**Worked example: which biaxial strain in the (110) plane yields the wanted density for Ge (Ia-3)**

Problem: at which biaxial strain in the (110) plane does the density of Ge (Ia-3) reach 5.64 g/cm³, within 0.02 g/cm³? We answer this with calculations using PET-OMat-S in UPET. Only the settings -1.5, 0, +1.5 and +3 % are available for the calculations.

A first calculation at 0 % yields 5.53 g/cm³.

We have a value that is too low. It is known that stretching a crystal usually lowers its density. That points the search toward -1.5 %. With -1.5 % we obtain 5.64 g/cm³. The result agrees with the target 5.64 g/cm³ within the tolerance. We stop after two runs.